**Screening crystals that contain indium for a target shear modulus**

Using PET-OMat-S in UPET 0.3.1, we calculate the shear modulus of 10 crystals that contain indium one by one until we find a shear modulus of 77.72 GPa within 2.00 GPa. The table below lists the formation energy for each candidate, taken from earlier calculations.

| candidate | structure | formation energy (eV/atom) |
|---|---|---|
| AlGaIn2Sb4 | Pmm2 | -0.115 |
| SmInRh2Bi | I4mm | -0.362 |
| ZnInAgTe3 | Cm | -0.346 |
| In4SbAsP2 | Cm | -0.168 |
| Al2InB3Sb5As | P1 | 0.269 |
| AlGa2In2P5 | R3m | -0.356 |
| InCu2Sn | P-6m2 | -0.007 |
| ScAl2Ga2InN6 | Cm | -0.865 |
| YAl10InN12 | P-1 | -1.057 |
| Al4In2As3P3 | Cm | -0.424 |

Previous results for crystals that contain indium indicate that the shear modulus is mostly lower when the formation energy is higher. That helps us choose among the candidates.

For In4SbAsP2, the first crystal we calculate, the shear modulus is 25.06 GPa. The result is below target, so ScAl2Ga2InN6, with a lower formation energy of -0.865 eV/atom, is next. It gives 77.66 GPa. We have found the crystal we were looking for, after two runs.